Exercise: which of 13 crystals of space group Cm has a minimum direct gap of 2.58 eV, within 0.10 eV? The minimum direct gap is calculated with AM05 in VASP 6.6.1, one candidate at a time. The structures used here come from an earlier relaxation with PBE.

The mean atomic mass of each candidate is already known. It is listed below.

| candidate | mean atomic mass (u) |
|---|---|
| ZrHfGe2O8 | 45 |
| Ge2TeS | 76 |
| AlB2N3 | 15 |
| AlGa5P6 | 47 |
| In2SiGeO7 | 40 |
| Ga2SiGeO7 | 32 |
| HfGe2SnO8 | 48 |
| La2SiGeO7 | 45 |
| Al2GaAs2P | 51 |
| Ge2SnTe2S | 92 |
| Al2SiGeO7 | 24 |
| GaIn3P4 | 67 |
| TaVO5 | 45 |

Among crystals of space group Cm, a higher mean atomic mass mostly goes with a smaller minimum direct gap. This is known from earlier results, and it guides our choice.

The first candidate is Ge2SnTe2S. Its minimum direct gap comes out as 0.58 eV.

The value falls short of the target. Next is Al2GaAs2P, with a lower mean atomic mass, namely 51 u. The calculation gives 1.58 eV.

Too low. We move to a lower mean atomic mass and choose Ga2SiGeO7 (32 u). This gives 2.52 eV.

The search ends here, since this crystal is the one we looked for.